This section looks for a mean nearest-neighbour distance of 2.5100 Å, to within 0.0100 Å, among 8 crystals of four elements. The mean nearest-neighbour distance of each candidate is computed separately with PBE+D3(BJ) in VASP 6.6.1.

For all candidates, the mean atomic mass is known in advance:

```
candidate,mean atomic mass (u)
ReW2MoS8 (Pm),75.53
ZrHfBr3Cl3 (P-62m),76.97
AuBiSbCl (P3m1),140.79
ScNbPSe2 (R3m),65.36
SrBiS2F (P4/nmm),75.94
Ti4TeSe3S4 (P3m1),57.02
BiSbSeS2 (R3m),94.77
Bi5SbTe5Se4 (P3m1),141.37
```

For crystals of four elements, earlier results indicate that the mean nearest-neighbour distance is mostly larger where the mean atomic mass is higher. The choice of candidates follows this.

The first candidate is AuBiSbCl, with a mean nearest-neighbour distance of 2.6529 Å. The value is too high, so we turn to BiSbSeS2, whose mean atomic mass is lower at 94.77 u. Its result is 2.7891 Å. Against the rule of thumb, the value for BiSbSeS2 departs from the target. The mean atomic mass is therefore only a partial guide, and the search continues. Being above the target, this calls for a lower mean atomic mass. Ti4TeSe3S4, at 57.02 u, gives 2.5092 Å. This crystal satisfies the tolerance and is the one looked for, and the search concludes after three runs.